You wanted to know which of the 13 crystals of three elements has a minimum direct gap of 6.58 eV, within 0.20 eV. Since the minimum direct gap has to be calculated for one candidate at a time, I ran them one after another with HISS in the unnamed code. The crystal structures themselves had been relaxed beforehand with r2SCAN. The mean atomic mass was known beforehand for all candidates, and I have listed it in the table below.

| candidate | structure | mean atomic mass (u) |
|---|---|---|
| SiGe2C3 | P3m1 | 34.90 |
| LaAlO3 | R-3c | 42.78 |
| Li2PbF6 | P321 | 37.23 |
| Sc2GeTe4 | I-4m2 | 96.13 |
| NaIO3 | P6_3 | 39.58 |
| BaTiO3 | R3m | 46.64 |
| GeBi2Te4 | I-4m2 | 143.00 |
| BaTiO3 | Amm2 | 46.64 |
| Li2GeF6 | P321 | 22.28 |
| MgZn2O3 | P3m1 | 33.84 |
| KIO3 | P6_3 | 42.80 |
| LiIO3 | P6_3 | 36.37 |
| Ga2AsP | Cm | 61.34 |

The choice was guided by earlier results for crystals of three elements, where those with a higher mean atomic mass mostly have a smaller minimum direct gap.

To begin with I took GeBi2Te4, which gave 0.20 eV. The value fell short, so I went on to Ga2AsP, whose mean atomic mass of 61.34 u is lower. It came out at 2.40 eV. That is too low, so next I took a crystal with a lower mean atomic mass: Li2GeF6, whose mean atomic mass is 22.28 u. It gave 10.43 eV. A linear estimate from the last two results gives a mean atomic mass of roughly 41.01 u, so I took NaIO3, the nearest of those left at 39.58 u, and got 6.31 eV. The last two results, joined by a straight line, point to a mean atomic mass of about 38.45 u. Among the remaining crystals Li2PbF6 is closest, with 37.23 u, and it gave 6.44 eV. That makes this crystal the one being looked for, and the search stops here.